This entry searches 14 films with (100) faces for one with an ionisation energy of 5.7 eV, within 0.2 eV. Each candidate is calculated in turn with PBE in Quantum ESPRESSO. Earlier calculations already give the band gap for every candidate, as listed here.

<table>
<tr><th>candidate</th><th>crystal structure</th><th>film</th><th>band gap (eV)</th></tr>
<tr><td>MgZnF4(100)</td><td>Cmmm</td><td>13.4 Å</td><td>4.320</td></tr>
<tr><td>YAl3N4(100)</td><td>C2/m</td><td>14.8 Å</td><td>1.183</td></tr>
<tr><td>AlIn2N3(100)</td><td>Cmc2_1</td><td>15.4 Å</td><td>0.756</td></tr>
<tr><td>AuPS4(100)</td><td>I-4</td><td>16.4 Å</td><td>0.246</td></tr>
<tr><td>RbCuTe(100)</td><td>P4/nmm</td><td>11.8 Å</td><td>0.574</td></tr>
<tr><td>Si2GeC(100)</td><td>Pmn2_1</td><td>8.6 Å</td><td>0.396</td></tr>
<tr><td>ZnHg4Te5(100)</td><td>I-4m2</td><td>7.0 Å</td><td>0.766</td></tr>
<tr><td>Sc2Al3GaN6(100)</td><td>C2/m</td><td>9.1 Å</td><td>0.835</td></tr>
<tr><td>HfO2(100)</td><td>Pca2_1</td><td>5.3 Å</td><td>4.181</td></tr>
<tr><td>SiGe2(100)</td><td>C2/m</td><td>18.0 Å, H-capped</td><td>0.705</td></tr>
<tr><td>MgTa2O6(100)</td><td>P4_2/mnm</td><td>9.5 Å</td><td>3.303</td></tr>
<tr><td>CaPbB4C4(100)</td><td>I422</td><td>10.8 Å</td><td>0.619</td></tr>
<tr><td>CaMgH4(100)</td><td>P2_1/m</td><td>17.3 Å</td><td>2.515</td></tr>
<tr><td>Cd2HgTe2Se(100)</td><td>I-4m2</td><td>6.9 Å</td><td>0.975</td></tr>
</table>

The choice here is guided by earlier results for films with (100) faces, where a larger band gap has mostly come with a higher ionisation energy.

1. First up is SiGe2(100), with a result of 4.4 eV.
2. Since the result is below the target, a crystal with a larger band gap comes next. YAl3N4(100), at 1.183 eV, gives 3.7 eV.
3. This does not follow the rule of thumb: YAl3N4(100) moves away from the target. Other factors besides the band gap play a part, so more candidates are tried. Since the result is below the target, a crystal with a larger band gap comes next. CaMgH4(100), at 2.515 eV, gives 5.8 eV.

This is the crystal that was being looked for, so the search ends here.